The task is to find the number of layers at which the band gap of GaSe (P-6m2) reaches 1.16 eV, within 0.05 eV. We answer it with PBEsol+D3(BJ) calculations in VASP. The geometries were taken from an earlier relaxation with PBE+D3(BJ), a method different from the one used here. Calculations are available only at 1, 2, 3 and 4 layers, so the answer has to be chosen from among these settings.

The first run, at 4 layers, gives 0.99 eV.

We started at one end of the available settings, and the value there is too low. Only the settings on the opposite side can help, so the next run uses 2 layers and yields 1.39 eV.

Since the results at 2 layers and 4 layers bracket the target, we choose 3 layers, which lies between them, and obtain 1.14 eV.

The result agrees with 1.16 eV to within the tolerance, and no further runs are needed.